Searching crystals that contain lead for a target maximum zone-centre phonon frequency without LO shift

Here I try to find, out of 13 crystals that contain lead, one whose maximum zone-centre phonon frequency without LO shift is 784 cm⁻¹ within 20 cm⁻¹. Each candidate is calculated separately with SevenNet-l3i5 in SevenNet 0.13.0.

I list below the mean nearest-neighbour distance of each candidate, as known from earlier calculations.

```
candidate   structure  mean nearest-neighbour distance (Å)
GePb3O5        I4/mcm                               2.1335
CdPbSeS           R3m                               2.8585
InPb2BiO6       Fm-3m                               2.2888
TaPb2AsO6       Fm-3m                               2.1953
Ba2HfPbO6       Fm-3m                               2.2782
Cu5AgPb2         Amm2                               2.6421
TiAl2PbO6         R32                               1.9255
TaPb2BiO6        I4/m                               2.1699
ZrSnPb2O6        Amm2                               2.1645
ScTaPb2S6        C2/m                               2.5589
K2Pb2CS          P3m1                               2.7553
BaCaPb2O6      P4/mmm                               2.3241
ZrTi2Pb3O9       P4mm                               2.0421
```

Among crystals that contain lead, those with a larger mean nearest-neighbour distance have mostly shown a lower maximum zone-centre phonon frequency without LO shift in earlier results. I relied on this when selecting candidates.

1. The first candidate is Ba2HfPbO6, with a maximum zone-centre phonon frequency without LO shift of 723 cm⁻¹.
2. The result is too low. I move to a smaller mean nearest-neighbour distance and try TaPb2AsO6 (2.1953 Å), which gives 790 cm⁻¹.

It matches the target of 784 cm⁻¹, so the search ends with this crystal.